For Pt2Ge (P-62m), we look for the share of Ge replaced by Si that gives a formation energy of −0.3839 eV/atom, to within 0.0100 eV/atom. Each run is a PET-OMAD-S calculation in UPET. We can carry out runs at 0, 33.3, 66.7 and 100 % and at no other settings.

The search opens with a run at 66.7 %, which gives −0.5795 eV/atom.
The value is too low, but from one run we cannot tell the direction. So we try 100 %, which gives −0.6702 eV/atom.
That step moved us away from the target. We therefore try 33.3 %, on the other side, and obtain −0.4688 eV/atom.
By a straight-line estimate from the two latest runs, we need about 5 %. The closest setting is 0 %, which gives −0.3779 eV/atom.
The search is finished, since this value is close enough to −0.3839 eV/atom. It took four runs.

Here are all the runs from this section, arranged in the order in which they were performed.

| share replaced (%) | formation energy (eV/atom) |
|---|---|
| 66.7 | −0.5795 |
| 100 | −0.6702 |
| 33.3 | −0.4688 |
| 0 | −0.3779 |